The aim is to find, among 13 crystals that contain selenium, a crystal whose formation energy is −0.26 eV/atom to within 0.04 eV/atom. Each candidate is calculated in turn with PBE using VASP. The mean atomic mass, known beforehand for all candidates, is given in the table below.

```
candidate	structure	mean atomic mass (u)
K8Se3S	Pm-3m	48
AgAuSe	Cmme	128
WSe3	ReO3 type	105
GaAuSe2	R3m	106
RuSnSe4	Cmmm	89
Al2GaInSe6	Cm	71
Hg4Te2SeS	Pm	146
Hf2SeSF4	P4/mmm	68
Bi2Sb2Te5Se	Pm	138
Sn2SeS3	Ima2	69
MgCuSeS	P3m1	50
Sb2Te2Se	P2_1/m	116
Cu2HgSnSe4	I-4	95
```

For crystals that contain selenium, earlier results show that the formation energy is mostly higher where the mean atomic mass is higher, so the search follows that trend. AgAuSe was calculated first and gives a formation energy of −0.03 eV/atom. As the result lies above the target, the search continues with Sb2Te2Se, where the mean atomic mass is lower at 116 u, and obtains −0.16 eV/atom. Following a linear estimate based on the last two results, a mean atomic mass near 107 u should hit the target. Among the candidates left, GaAuSe2 (106 u) is nearest and gives −0.26 eV/atom. This crystal fits the requirement, so no further candidates need to be checked.